This section reports on a search among 13 crystals of space group I4/mmm that contain carbon for one with a density of states near the Fermi level of 0.323 states/eV per atom, with a tolerance of 0.030 states/eV per atom. Each candidate is calculated in turn with SCAN in VASP. Prior to these calculations, the crystal structures had been relaxed with PBEsol. Each candidate's mean atomic mass, known beforehand, is given in the following table.

```
candidate,mean atomic mass (u)
HfNb2CN2,67.39
Zr4Bi4C,134.76
ZrTi2C3,37.17
HfMo2CN2,68.40
HfTi2C3,51.71
HfCr2CN2,53.75
Ti2VC3,30.45
HfV2CN2,53.40
HfTi2CN2,52.37
Ti2VCN2,31.12
Hf4Sb4C,134.78
Zr4Sb4C,95.99
Zr2HfCN2,66.83
```

Earlier results for crystals of space group I4/mmm that contain carbon show that those with a higher mean atomic mass mostly have a higher density of states near the Fermi level, and this guides the choice of candidates. The first candidate is HfV2CN2, whose density of states near the Fermi level comes out as 0.693 states/eV per atom. Because the result is too high, a candidate with a lower mean atomic mass followed, namely Ti2VCN2 with 31.12 u. The calculated value is 0.387 states/eV per atom. Since the value exceeds the target, the next candidate was chosen with a lower mean atomic mass. This is Ti2VC3, at 30.45 u, and the result was 0.323 states/eV per atom. As this agrees with the target of 0.323 states/eV per atom, the crystal in question is the one sought, found after three runs.